Candidates for a target minimum optical phonon frequency among crystals that contain aluminium

Which of 12 crystals that contain aluminium has a minimum optical phonon frequency of 118 cm⁻¹ within 8 cm⁻¹? Candidates are calculated one at a time with LDA in CP2K. For each candidate, volume per atom is already available from earlier calculations:

| candidate | volume per atom (Å³) |
|---|---|
| YAl2GaN4 (P3m1) | 12.1 |
| TiAl (P4/nmm) | 15.6 |
| Al2Mo (antifluorite) | 17.6 |
| AlInSbP (Pmm2) | 26.3 |
| AlBSbP (P3m1) | 18.9 |
| AlIn2As3 (P3m1) | 25.8 |
| AlGaCu2Se4 (I-4) | 21.0 |
| GaAlSb2 (R3m) | 28.1 |
| Al2Co (P-3m1) | 12.8 |
| TiAl (P4/mmm) | 15.2 |
| Al2InSb2As (Cm) | 27.8 |
| Ga3AlN4 (P-4m2) | 11.0 |

Guide for crystals that contain aluminium: a larger volume per atom mostly means a lower minimum optical phonon frequency, according to earlier results.

The first candidate is AlGaCu2Se4, with a minimum optical phonon frequency of 67 cm⁻¹. The last value is too low. Moving to a smaller volume per atom, the next candidate is Al2Mo, with 17.6 Å³. It gives 258 cm⁻¹. From a straight line through the two latest results, the target corresponds to a volume per atom of about 20.1 Å³. The next candidate is AlBSbP, at 18.9 Å³, with a result of 91 cm⁻¹. After three runs, the search ends with no crystal found. On the evidence and the guiding rule, the required volume per atom lies between 17.6 Å³ and 18.9 Å³, and no remaining candidate has a volume per atom in that range. The nearest value obtained was that of AlBSbP, 91 cm⁻¹.